To find a crystal among 11 crystals of space group R3 whose band gap equals 3.88 eV within 0.20 eV, we calculated the band gap candidate by candidate using PBEsol in FLEUR. The structures entering the calculations were taken from an earlier relaxation with r2SCAN. The table below gives the known mean atomic mass for every candidate.

| candidate | mean atomic mass (u) |
|---|---|
| Cd2SiGeO6 | 42 |
| CdSbO3 | 56 |
| Sc3GaO6 | 30 |
| Al3In3WO12 | 42 |
| Ag3SBr | 87 |
| Co3PdSi4 | 49 |
| LaYAl2O6 | 38 |
| Al3Pd4Pb | 89 |
| Li2HfTeO6 | 42 |
| ScIn3O6 | 49 |
| MgTi2ZnO6 | 28 |

For crystals of space group R3, a higher mean atomic mass has mostly been found alongside a smaller band gap in earlier results, which informed the order in which candidates were examined.

For the first candidate, Al3Pd4Pb, we obtain a band gap of 0.00 eV. The value falls short of the target, and we therefore selected LaYAl2O6, whose mean atomic mass of 38 u is lower. Its calculation gives 3.93 eV. The crystal thus meets the target of 3.88 eV within the tolerance and is the one the search was aimed at.